**Screening indium-doped crystals by change in volume per atom**

Which of 14 indium-doped crystals has a change in volume per atom of −1.418 %, within 0.200 %? Candidates are calculated one by one with HSE06 in the unnamed code.

For each candidate, distance to the site's neighbours is already known from earlier calculations:

```
candidate   crystal structure                      defect  mean distance to neighbours (Å)
ScVO4                  I4_1/a  In-doped, cell of 24 atoms                             2.08
Cu3Au              Cu3Au type  In-doped, cell of 32 atoms                             2.70
Ag4SnBi                 F-43m  In-doped, cell of 24 atoms                             3.33
BiFeO3                    R3c  In-doped, cell of 40 atoms                             2.15
MoP                   WC type  In-doped, cell of 36 atoms                             2.59
Hf2Ge                  I4/mcm  In-doped, cell of 24 atoms                             2.86
TiS2                 I4_1/amd  In-doped, cell of 24 atoms                             2.60
Zn2GeSnAs4                I-4  In-doped, cell of 40 atoms                             2.61
RuSi                CsCl type  In-doped, cell of 32 atoms                             2.62
Al3Cu2                  P-3m1  In-doped, cell of 30 atoms                             2.61
ScS                 rock salt  In-doped, cell of 54 atoms                             2.78
Bi2SeO2                I4/mmm  In-doped, cell of 25 atoms                             2.27
Sr2SnO4                  Cmce  In-doped, cell of 28 atoms                             2.11
Sc2Ge2O7                 C2/m  In-doped, cell of 33 atoms                             2.01
```

Guide for the selection: in earlier results for indium-doped crystals, distances to the site's neighbours and changes in volume per atom mostly move in opposite directions.

Starting with In-doped Sc2Ge2O7, the change in volume per atom comes out as 3.722 %. The result is above target, so In-doped Hf2Ge, with a larger distance to the site's neighbours of 2.86 Å, is next. It gives 2.020 %. Result too high. Next candidate In-doped Ag4SnBi, distance to the site's neighbours 3.33 Å, larger than before. Result −1.310 %. This crystal meets the target within tolerance. The search stops here.